## Which biaxial strain in the (0001) plane gives InSbTeSe2 (R3m) the wanted mean nearest-neighbour distance

MACE-MPA-0+D3(BJ) calculations in MACE 0.3.16 are used to find the biaxial strain in the (0001) plane that gives InSbTeSe2 (R3m) a mean nearest-neighbour distance of 2.866 Å. A result within 0.001 Å counts as a match. No setting other than -2, -1, 0, +1 and +2 % is open for a run.

First run: 2.852 Å at 0 %. The last result was too low. The choice of the next setting follows from the fact that stretching a crystal usually moves its atoms apart. That setting is +2 %. It yields 2.866 Å. This lies close enough to the target of 2.866 Å. The search stops after two runs.